We search among 8 crystals that contain scandium for one with a minimum direct gap of 4.0 eV within 0.1 eV, computing one candidate at a time with PBEsol in CP2K. We first relax all structures with LDA and then run the calculations on them. Each candidate comes with a known mean atomic mass, as listed here:

```
candidate	mean atomic mass (u)
ScAlO3 (C2/m)	24
ScVPb2O6 (Amm2)	61
ScZnInO4 (R3m)	41
Sc2TiGeO6 (R3)	31
Y6ScGaN8 (C2/m)	48
ScNbO4 (P-4m2)	34
Y6ScInN8 (C2/m)	50
Sc2AlGaO6 (P-6m2)	28
```

Among crystals that contain scandium, a higher mean atomic mass has mostly gone together with a smaller minimum direct gap in earlier results, and the search makes use of this. We begin with ScNbO4 and find 2.2 eV. Too low. Next comes Sc2AlGaO6, with a lower mean atomic mass of 28 u. We obtain 3.5 eV. The last two results define a line that meets the target at a mean atomic mass of roughly 26 u. We choose ScAlO3, with 24 u, and get 4.0 eV. The result lies within the tolerance. We take this crystal as the answer and end the search.